Matching a wanted band gap within crystals of space group R3m

Out of 8 crystals of space group R3m, which has a band gap of 3.812 eV, within 0.200 eV? I computed candidates one after another with LDA in GPAW 26.7.0. Geometries come from an earlier relaxation with PBEsol.

Known mean atomic mass of each candidate:

| candidate | mean atomic mass (u) |
|---|---|
| Ti3GeO8 | 29 |
| CsSe3Cl | 81 |
| MgZn4Se5 | 68 |
| KClO3 | 25 |
| RbLiBrCl | 52 |
| ScInN2 | 47 |
| VAgS2 | 56 |
| Hf2GeSn | 137 |

Earlier results for crystals of space group R3m show that a higher mean atomic mass mostly goes with a smaller band gap, which guides the choice here.

Starting with KClO3: 5.024 eV.

Above the target. A higher mean atomic mass is tried with RbLiBrCl (52 u), which gives 3.883 eV.

That is the one, so no further candidates need to be checked.